### Looking through crystals of the CsCl type that contain rhodium for a crystal of the right formation energy

Out of 9 crystals of the CsCl type that contain rhodium, which one has a formation energy of -0.46 eV/atom, to within 0.04 eV/atom? I calculated the candidates one by one with MACE-MPA-0 in MACE 0.3.16.

Earlier calculations give the mean nearest-neighbour distance for every candidate, listed below.

| candidate | mean nearest-neighbour distance (Å) |
|---|---|
| TiRh | 2.69 |
| MnRh | 2.64 |
| RhRu | 2.67 |
| CoRh | 2.56 |
| InRh | 2.80 |
| FeRh | 2.61 |
| YRh | 2.98 |
| MgRh | 2.71 |
| ZrRh | 2.86 |

Among crystals of the CsCl type that contain rhodium, the earlier results show a trend: a larger mean nearest-neighbour distance mostly comes with a lower formation energy. This tells us where to look.

For the first calculation I took ZrRh. The result is -0.76 eV/atom.

That is too low, so the next candidate should have a smaller mean nearest-neighbour distance: InRh, with 2.80 Å. It gives -0.45 eV/atom.

This crystal matches the target within tolerance, which ends the search.